Among 13 films with (010) faces, we looked for an ionisation energy of 4.302 eV, within 0.200 eV. The ionisation energy was computed with HSE06 in VASP for one candidate at a time. Before these calculations, the structures were relaxed with r2SCAN. The table below lists the band gap of each candidate from earlier calculations.

```
candidate,crystal structure,film,band gap (eV)
NaCdSb(010),Pnma,11.8 Å,0.77
ScAlN2(010),Pna2_1,13.7 Å,3.67
YCN(010),C2/m,7.4 Å,1.04
Al5SbAs2P2(010),Imm2,6.0 Å,0.39
Sn2Te5(010),C2/m,4.3 Å,1.61
Si5Sn(010),Imm2,"11.9 Å, H-capped",1.22
MgGeP2(010),Pna2_1,8.2 Å,2.15
AlGa3PN3(010),Cm,8.3 Å,2.30
GaIn4Sb3As2(010),Cm,8.9 Å,1.45
TiO2(010),Pbcn,11.2 Å,4.14
PbO2(010),Pbcn,5.9 Å,1.52
TaNbP2(010),Pc,14.1 Å,0.22
HfTiO4(010),P2_12_12,7.6 Å,4.16
```

Among films with (010) faces, a larger band gap mostly goes with a higher ionisation energy, according to earlier results. This trend guided the search.

We began with MgGeP2(010), which gives 5.976 eV. The result exceeds the target. NaCdSb(010), with its smaller band gap of 0.77 eV, gives 4.246 eV. This crystal meets the target of 4.302 eV, and the search ends.